Candidates come from a set of 14 single layers, and MS2 calculations in GPAW give the electron affinity of each in turn until one reaches 2.23 eV, within 0.20 eV. A relaxation with r2SCAN precedes these calculations and supplies the crystal structures. From earlier calculations, the band gap of every candidate is already known:

```
candidate	band gap (eV)
HfSeS	1.110
ZnBr2	3.916
CoBr2	1.497
NiH2O2	1.444
ZnCoBr4	1.741
ZnH2O2	2.582
MgI2	4.233
HfSnO3	3.639
ZnI2	2.311
WMoSe4	1.459
Ga8Se5S3	2.490
CaH2O2	4.188
MoSeS	1.509
Ga8Te2Se5S	2.172
```

Earlier results for single layers show that those with a larger band gap mostly have a smaller electron affinity. This guides the choice of the next candidate.

We start with CaH2O2, which gives 0.94 eV. This is too low, so the next candidate has a smaller band gap: HfSnO3, at 3.639 eV. It gives 2.09 eV. This crystal is the one the search looks for, so the search ends here.